Worked exercise: using rVV10 in the unnamed code, determine the biaxial strain in the (100) plane for which the strain normal to the plane of BSbN2 (C2/m) equals -0.8 % to within 0.2 %. Runs are available at -2.4, -1.2, +1.2 and +2.4 % only, so the answer must be sought among these settings.

At +2.4 % the calculation gives -1.8 %.

As the current value is too low and a crystal that is stretched in a plane usually gets thinner across it, the search moves to +1.2 %. This gives -0.8 %.

The value is now close enough to -0.8 %, and no further runs are needed.